Density of states near the Fermi level of AlP (NiAs type) as a function of thickness of a film with (11-20) faces

This search uses LDA in GPAW to find out at which thickness of a film with (11-20) faces the density of states near the Fermi level of AlP (NiAs type) comes to 0.36 states/eV per atom, within 0.01 states/eV per atom. For this, the options are 5.4, 7.2, 8.9 and 10.7 Å, with nothing outside that list.

Run one is at 7.2 Å and comes out at 0.24 states/eV per atom. The value is too low so far. One run is not enough to tell which direction helps, so we try 10.7 Å next, which gives 0.21 states/eV per atom. Wrong direction. The next run goes to the other side, to 5.4 Å, and gives 0.36 states/eV per atom. That is within tolerance of the target, so the search stops here after three runs.